## A wanted effective hole mass among sheets that contain iodine

Here 9 sheets that contain iodine are searched for an effective hole mass of 0.4 mₑ, within 0.1 mₑ. PBE+D3(BJ) runs in GPAW 26.7.0 take them one after another.

Known from earlier calculations, the minimum direct gap values of the candidates are as follows.

| candidate | form | minimum direct gap (eV) |
|---|---|---|
| MgI2 | 2 layers | 3.97 |
| BiSbI6 | single layer | 2.47 |
| BiTeI | single layer | 1.97 |
| CdI2 | single layer | 2.67 |
| Zn2PI | single layer | 1.18 |
| SbAsI6 | 2 layers | 2.04 |
| Bi2I3Br3 | 2 layers | 2.52 |
| PbI2 | 3 layers | 2.32 |
| Cd2I3Cl | single layer | 2.25 |

The choice rests on earlier results for sheets that contain iodine. There, the effective hole mass is mostly larger where the minimum direct gap is larger.

1. BiSbI6 comes first, with an effective hole mass of 1.6 mₑ.
2. To bring the value down, the next candidate has a smaller minimum direct gap: BiTeI (1.97 eV). It returns 0.7 mₑ.
3. Above target, so Zn2PI is chosen for its smaller minimum direct gap of 1.18 eV. It yields 0.2 mₑ.

No match was found. Given the rule that guided the search and the values found so far, the minimum direct gap of the wanted crystal should fall between 1.18 eV and 1.97 eV. Every untried candidate lies outside that range. The nearest value came from Zn2PI, at 0.2 mₑ.